Searching crystals of space group Pmm2 for a chosen formation energy

Among 12 crystals of space group Pmm2, one was sought with a formation energy of -1.3312 eV/atom, within 0.1000 eV/atom. The PBE calculations, run in Quantum ESPRESSO, took one candidate at a time. The table gives the mean atomic mass of each candidate, known in advance.

```
candidate	mean atomic mass (u)
NbPtIrW5	175
ZrTiSi2	49
FeNiPdPt	104
YScAl2Ga2N6	34
ZrHf2MoN4	75
Sc2Zn4CoPb4	113
WMoN2	77
Pb2SeS	131
KInSO	50
CoRh2Ir	114
ZrHf2VO8	52
Ba2ScTaO6	60
```

This rule held for crystals of space group Pmm2 in earlier results: those with a higher mean atomic mass mostly had a higher formation energy. It shaped the order of the search.

First came Pb2SeS, and its formation energy turned out to be -0.5527 eV/atom.

The value was too high, pointing to a lower mean atomic mass. The next candidate, Sc2Zn4CoPb4 with 113 u, gave -0.0600 eV/atom.

The result for Sc2Zn4CoPb4 moved away from the target, against the rule of thumb, so the mean atomic mass was not all that counted. The search went on. Since the value was above the target, Ba2ScTaO6 was tried next, with a lower mean atomic mass of 60 u. The result was -3.1321 eV/atom.

According to a linear estimate, the target corresponded to a mean atomic mass of about 91 u. The best match left was FeNiPdPt, at 104 u, giving -0.1393 eV/atom.

Fitting a straight line to the two latest results gave a mean atomic mass of about 86 u. The nearest remaining candidate, WMoN2 with 77 u, yielded -0.2224 eV/atom.

With the result too high, the next pick was ZrHf2MoN4, whose mean atomic mass was lower at 75 u. It gave -1.3410 eV/atom.

This was the crystal in question, since its value lay within the tolerance of the target.